Finding the biaxial strain in the (10-10) plane at which ScAlN2 (R-3m) reaches a target in-plane stress

We sought the biaxial strain in the (10-10) plane at which the in-plane stress of ScAlN2 (R-3m) reaches -5.24 GPa, within 0.50 GPa, using MACE-MPA-0 calculations in MACE. Runs can be carried out only at -1, -0.5, +0.5 and +1 %, with no intermediate settings.

At +1 %, the initial run returns 4.66 GPa. It is known that more stretching needs more tensile stress. As the value reached so far is too high, the search moves to the side this points to, where +0.5 % gives 2.39 GPa.

According to a linear estimate from the last two runs, the target is reached at about -1.18 %. At -1 %, the closest available setting, we find -5.17 GPa. The result lies close enough to -5.24 GPa to fall within the tolerance, and no further runs are needed.